We want the minimum direct gap of Ca3BN3 (P4/mmm) to be 1.09 eV, give or take 0.01 eV. The setting we change is the thickness of a film with (110) faces. Each run is a revPBE calculation in SIESTA. The structures used here come from an earlier relaxation with PBE. Pick from 5.1, 7.6, 10.1 and 12.6 Å. Those are the only settings we can run.

Our first setting is 5.1 Å. It gives 1.30 eV.

Since the first setting was at the end of the list and gave a value that is too high, the remaining settings all lie on one side. We take 10.1 Å. The result is 1.09 eV. Good, that is within the tolerance. No more runs are needed.